**Finding the pressure that gives ZrNCl (R-3m) a target lattice parameter a**

We look for the pressure that brings the lattice parameter a of ZrNCl (R-3m) to 3.5887 Å, with a tolerance of 0.0020 Å. Each run uses PBE+D3(BJ) in VASP 6.6.1. For this task, you pick your runs from 0, 1.5, 3, 4.5 and 6 GPa and from nothing else.

The search begins at 4.5 GPa, which gives 3.5654 Å.

The current value is too low. From physics we know that pressure usually shortens the lattice parameters, so 1.5 GPa is the sensible next choice. It yields 3.5884 Å.

That meets the target within the tolerance. The search ends here, after two runs.